Finding the share of Ge replaced by Si that gives ZnGeP2 (P-4m2) the wanted Debye temperature

For ZnGeP2 (P-4m2), we search for the share of Ge replaced by Si that gives a Debye temperature of 512.8 K within 4.0 K, calculating each setting with r2SCAN in the unnamed code. Keep in mind that calculations are available only at 0, 33.3, 66.7 and 100 %, so the answer has to be one of these settings.

A first run at 66.7 % gives 487.2 K. The value is below the target. With only one point we cannot yet tell the direction, so we try 33.3 %, which gives 463.4 K. The direction was wrong. On the other side, at 100 %, we find 514.7 K. The result lies within the tolerance, and we are done.